## Finding a suitable formation energy among crystals of three elements

The aim is to find, among 14 crystals of three elements, a crystal with a formation energy of −0.92 eV/atom, allowing 0.08 eV/atom. Calculations with LDA in the unnamed code are done for one candidate after another. Each candidate's mean atomic mass, known beforehand, appears in the table below.

| candidate | structure | mean atomic mass (u) |
|---|---|---|
| TaRuO4 | Cmmm | 57.7 |
| Ta3Nb2N5 | Amm2 | 79.9 |
| Si2Pb3C | I-4m2 | 115.0 |
| Sc2SeS2 | I-4m2 | 46.6 |
| Y2GaP3 | P-6m2 | 56.7 |
| TiTaAl2 | P2/m | 70.7 |
| Si3GeO8 | P3m1 | 23.7 |
| Mg4Ag3Au | Im-3m | 77.2 |
| ZnNiTe2 | R3m | 94.8 |
| ZnSn5Se6 | Cmm2 | 94.4 |
| ScInN2 | P3m1 | 46.9 |
| YPdSn | half-Heusler | 104.7 |
| GaAlN2 | Cmmm | 31.2 |
| LiCo2O4 | spinel | 27.0 |

The choice of candidates is guided by earlier results for crystals of three elements, in which a higher mean atomic mass usually came with a higher formation energy.

The search starts with LiCo2O4, whose formation energy is found to be −1.64 eV/atom. As the value is too low, the next candidate should have a higher mean atomic mass. For ScInN2, with 46.9 u, the calculation gives −1.06 eV/atom. A linear estimate from the last two results suggests a mean atomic mass near 51.7 u. The closest remaining candidate is Y2GaP3, with 56.7 u, which yields −0.91 eV/atom. That crystal meets the target within the tolerance, so the search concludes here, having taken three runs.